Aim of these runs: find the biaxial strain in the (001) plane at which the in-plane stress of PbZrO3 (P4mm) comes to 2.5 GPa within 0.5 GPa. Method: PET-MAD-S 1.6, program: UPET. Runs are possible at -2, -1, +1 and +2 % only, so I have to work with those points.

First run at -2 %: -4.4 GPa. The value so far is too low. Since more stretching needs more tensile stress, I moved to +1 %, which gives 2.3 GPa. The result matches the target of 2.5 GPa closely enough, so I end the search.